# Picking one of the crystals of space group R3m by its shear modulus

I searched 14 crystals of space group R3m for one with a shear modulus of 45.05 GPa, allowing 4.00 GPa either way. The shear modulus of each candidate came from a separate PET-OMat-S calculation in UPET. Earlier calculations give the volume per atom for every candidate, listed here:

| candidate | volume per atom (Å³) |
|---|---|
| GaIn6As6P | 28.4 |
| Ni3Sn2PCl | 16.8 |
| AlGa4As5 | 23.8 |
| GdYPt2Pb2 | 25.9 |
| TaVC2 | 12.8 |
| Hg5Te4Se | 35.8 |
| Ti3Cu7Mo3 | 13.7 |
| Al6GaSb2As5 | 25.4 |
| VInAsN | 18.1 |
| Y3Sc2Al2N7 | 12.0 |
| VCrCd2Pt2 | 19.1 |
| MgCd3SeS3 | 26.3 |
| CoIr2Ru2 | 13.6 |
| LiAlS2 | 20.1 |

Earlier results for crystals of space group R3m show that those with a larger volume per atom mostly have a lower shear modulus. That gives a sensible way to choose which candidate to try.

Starting with TaVC2, the calculated shear modulus is 53.85 GPa. This is more than the target, which points toward a larger volume per atom. Ti3Cu7Mo3, with 13.7 Å³, gives 45.73 GPa. This crystal is the answer, since its result is within the tolerance of the target.